**Screening of crystals that contain platinum by volume per atom**

The question addressed was which of 12 crystals that contain platinum would have a volume per atom of 13.40 Å³ with a tolerance of 0.40 Å³. Calculations with r2SCAN in GPAW were performed on one candidate at a time.

The candidates are listed below together with their mean atomic mass, which was known in advance.

```
candidate   structure  mean atomic mass (u)
Ni2PdPtGe4         Pm                 88.68
MnPtGe       P4_2/mmc                107.55
Al3NiPtRu        C2/m                 72.63
Pt2Ge            Pnma                154.26
Pt2Mo            Immm                162.04
CoNi2PtSi4         Pm                 60.47
Al2CuPt        P4/mmm                 78.15
CaPt            P2_13                117.58
PdPtSbI          P3m1                137.54
Al2Pt          I4/mmm                 83.01
Be5Pt           F-43m                 40.02
AlCuPt2        P4/mmm                120.17
```

Earlier results for crystals that contain platinum showed that those with a higher mean atomic mass mostly had a larger volume per atom, and this guided the choice of candidates.

The first calculation, for Al2Pt, yielded 15.06 Å³.

To lower the result, a candidate with a lower mean atomic mass was selected, namely Al3NiPtRu (72.63 u). It gave 13.20 Å³.

This result identified the crystal that had been sought, after two runs.